# Adjustment of the strain along [110] under uniaxial stress for a chosen transverse strain of PbSe (rock salt)

To find the strain along [110] under uniaxial stress that gives PbSe (rock salt) a transverse strain of 0.324 % within 0.060 %, I ran a series of LDA calculations with CP2K 2026.2. Only a fixed set of settings could be run, namely -1.6, -0.8, +0.8 and +1.6 %.

My first calculation was made at +0.8 % and gave −0.327 %. The last result was too low, and because a crystal that is stretched in one direction usually shrinks across it, the following run used −1.6 %. It returned 0.539 %.

A straight line through the last two runs reaches the target at about −1.00 %. The nearest available setting is −0.8 %, and it gave 0.285 %. This falls within the tolerance, and the search was complete.